For ZnSnP2 (I-42d), the share of Sn replaced by Si is sought at which the mean nearest-neighbour distance equals 2.4033 Å within 0.0060 Å. The search uses PET-OMAD-S as implemented in UPET 0.3.1. The set of permitted settings is limited to 0, 25, 50, 75 and 100 %, and any run must use one of these.

The first run, at 50 %, gives 2.3179 Å. That is too low, but which way to go is not yet known from one run. A trial at 75 % gives 2.2905 Å. That moved away from the target, so the search turns round to 25 %, giving 2.3503 Å. The change was in the right direction but too small. A run further along, at 0 %, gives 2.3998 Å. The target is reached to within tolerance, and the search ends.